Target maximum gap near the Fermi level for AgGaS2 (I-42d): scan of share of Ga replaced by In

The maximum gap near the Fermi level of AgGaS2 (I-42d) is to reach 2.015 eV within 0.010 eV. The share of Ga replaced by In needed is found by calculations with HSE06 in the unnamed plane-wave code. Of all settings, only 0, 6.25, 10 and 25 % can be used for runs.

Starting at 10 %, the result is 2.143 eV. Too high. One run does not show which way to go, so a second run at 6.25 %: 2.172 eV. A straight line through the last two runs reaches the target at about 26.6 %. The nearest available setting, 25 %, gives 2.015 eV. The search is complete after three runs, as this result lies within tolerance.

Below are all runs, in the order they were made.

| share replaced (%) | max. gap near the Fermi level (eV) |
|---|---|
| 10 | 2.143 |
| 6.25 | 2.172 |
| 25 | 2.015 |